# Selecting among crystals of space group P4mm by their mean nearest-neighbour distances

This search targets a mean nearest-neighbour distance of 2.83 Å (within 0.03 Å) among 9 crystals of space group P4mm. I calculate candidates one by one with rev-vdW-DF2 in VASP 6.6.1. Each candidate's mean atomic mass is known in advance, as listed in the following table.

| candidate | mean atomic mass (u) |
|---|---|
| MoBiN3 | 69.39 |
| MgCdSn2O4 | 54.77 |
| In2CuAg | 100.26 |
| MgGe2O3 | 36.26 |
| MgSn5S6 | 67.52 |
| CdSn5O6 | 66.83 |
| MgSn5O6 | 59.49 |
| MgCdCu2O4 | 40.98 |
| MgSn5Se6 | 90.97 |

Among crystals of space group P4mm, a higher mean atomic mass has mostly gone with a larger mean nearest-neighbour distance in earlier results, and I rely on this to choose among the candidates. MgCdSn2O4 is calculated first and gives 2.17 Å. Too low. A crystal with a higher mean atomic mass comes next, namely MgSn5Se6 at 90.97 u, which gives 2.81 Å. I therefore take this crystal as the one I was looking for, since its result meets the target within the tolerance. In total I made two runs.